Screening crystals with the cubic Laves structure for a target density

The aim is to find which of 8 crystals with the cubic Laves structure has a density of 8.450 g/cm³, within 0.200 g/cm³. The density is calculated for one candidate at a time with PET-MAD-S 1.6 in UPET.

The following table gives the known mean atomic mass of each candidate.

| candidate | mean atomic mass (u) |
|---|---|
| CdPd2 | 108 |
| TaNb2 | 122 |
| Au2Bi | 201 |
| Ru2Mo | 99 |
| BaPt2 | 176 |
| Au2Sb | 172 |
| Au2As | 156 |
| ZrAl2 | 48 |

Among crystals with the cubic Laves structure, a higher mean atomic mass has mostly gone with a higher density in earlier results. The choice of candidates follows this trend.

Starting with BaPt2, the result is 13.724 g/cm³. To bring the value down, Ru2Mo is calculated next, with a lower mean atomic mass of 99 u. It yields 11.163 g/cm³. The result is too high, so the next candidate has a lower mean atomic mass: ZrAl2, at 48 u. It gives 4.613 g/cm³. Result of the search: no match. To meet the target of 8.450 g/cm³, the wanted crystal should have a mean atomic mass between 48 u and 99 u, judging from the computed values and the rule used to choose candidates. No untried candidate lies in this range. The best result was 11.163 g/cm³, for Ru2Mo.